## On the maximum zone-centre phonon frequency without LO shift of crystals of three elements and the search for a target value

To identify which of 14 crystals of three elements has a maximum zone-centre phonon frequency without LO shift of 893.79 cm⁻¹ within 20.00 cm⁻¹, we compute the maximum zone-centre phonon frequency without LO shift of individual candidates sequentially with PBEsol in VASP 6.6.1. Earlier calculations provide the mean nearest-neighbour distance for every candidate, as summarised in the following table.

```
candidate     structure  mean nearest-neighbour distance (Å)
NaNbO3             Pnma                                 2.06
MgSi2B2            Pnnm                                 2.09
NaZnN      half-Heusler                                 2.28
BaPbBr6            R-3m                                 2.83
NiIrGe           P4/nmm                                 2.39
RbLiO            P4/nmm                                 2.29
CdPbTe2            R-3m                                 3.07
CoAgSn2           P-3m1                                 2.60
GaAlAs2           I-42d                                 2.46
K5NaSe3           P-62m                                 3.05
TiAlN2           P4/mmm                                 2.06
SrClF            P4/nmm                                 2.67
Al5As4P            Imm2                                 2.42
NiCu2Ag           P-3m1                                 2.51
```

Earlier results for crystals of three elements show that those with a larger mean nearest-neighbour distance mostly have a lower maximum zone-centre phonon frequency without LO shift. This tendency guides the choice of candidates.

Calculation of the maximum zone-centre phonon frequency without LO shift of BaPbBr6, the first candidate, gives 159.71 cm⁻¹. This result is too low, so a crystal with a smaller mean nearest-neighbour distance is chosen next: NaNbO3, with a mean nearest-neighbour distance of 2.06 Å. It gives 899.17 cm⁻¹. This crystal is therefore the one sought, and the search ends after two runs.